Among 9 crystals of space group R3m that contain chlorine, we look for one with a formation energy of -0.906 eV/atom, to within 0.060 eV/atom. Each candidate is calculated in turn, with PBEsol in VASP.

For reference, these are the volumes per atom of the candidates from earlier calculations.

```
candidate        volume per atom (Å³)
Cs2CdPbBr3Cl3                  34.002
Mg2PCl                         24.804
BaTiPCl                        22.899
Rb2SI3Cl3                      33.438
BaHfPCl                        24.049
Cs3RbLi2In2Cl12                27.078
BaZrPCl                        24.413
CuRh2N2Cl2                     13.686
AuSbAsCl                       23.520
```

Earlier results give a guide for crystals of space group R3m that contain chlorine: when the volume per atom is larger, the formation energy is mostly lower. First up is AuSbAsCl, with a formation energy of -0.048 eV/atom. Above the target, so we choose Rb2SI3Cl3, whose volume per atom of 33.438 Å³ is larger, and obtain -0.922 eV/atom. That matches -0.906 eV/atom within the tolerance, so this crystal is our answer.